# Search among crystals that contain rubidium for a target band gap

From 11 crystals that contain rubidium, a crystal with a band gap of 6.2 eV, within 0.3 eV, is to be found. Candidates are calculated singly with G0W0@PBE in VASP. Relaxation of the crystal structures had been carried out with r2SCAN in advance. For each candidate, the known mean atomic mass is given in the following table.

```
candidate	mean atomic mass (u)
Rb2GeF6 (Fm-3m)	40
RbCl (rock salt)	60
RbAsF6 (R-3)	34
RbReO4 (I4_1/a)	56
Rb2PdF6 (Fm-3m)	43
Rb2PbCl6 (Fm-3m)	66
Rb2TiCl6 (Fm-3m)	48
RbYBr2Cl2 (R3m)	68
Rb2Pt3S4 (Fmmm)	98
RbBr (rock salt)	83
RbGeI3 (R3m)	108
```

Earlier results for crystals that contain rubidium show that those with a higher mean atomic mass mostly have a smaller band gap. This is used to guide the choice of candidates.

The first candidate is RbGeI3, with a band gap of 1.5 eV. This is too low, so a crystal with a lower mean atomic mass is taken next: RbYBr2Cl2, with 68 u. It gives 6.4 eV. The search among the crystals ends here, since this one fulfils the condition.